**Solution: picking one of the crystals of space group R-3m with a set density**

Question: which of the 13 crystals of space group R-3m reaches a density of 9.691 g/cm³, within 0.300 g/cm³? It is answered by calculating one candidate at a time with PBE in SIESTA. The table gives the known mean atomic mass of the candidates:

| candidate | mean atomic mass (u) |
|---|---|
| SrMgF4 | 31.32 |
| ZnPd | 85.90 |
| FeIr | 124.03 |
| Zn2SbBr | 83.11 |
| Ca4Li2ZnCd | 44.00 |
| Zn2AsBr | 71.40 |
| Li3Zn2 | 30.32 |
| CsLaS2 | 83.98 |
| Zn2BiBr | 104.91 |
| Mg2ZnCu3 | 50.77 |
| NbAg | 100.39 |
| TiPbN2 | 70.77 |
| YSc2Ga2N5 | 38.83 |

Earlier results for crystals of space group R-3m show that those with a higher mean atomic mass mostly have a higher density. This guides the choice of the next candidate.

1. First comes Li3Zn2. Its density is 3.382 g/cm³.
2. Below the target: a higher mean atomic mass is needed, and ZnPd, at 85.90 u, gives 9.648 g/cm³.

That matches the target of 9.691 g/cm³, and the search stops after two runs.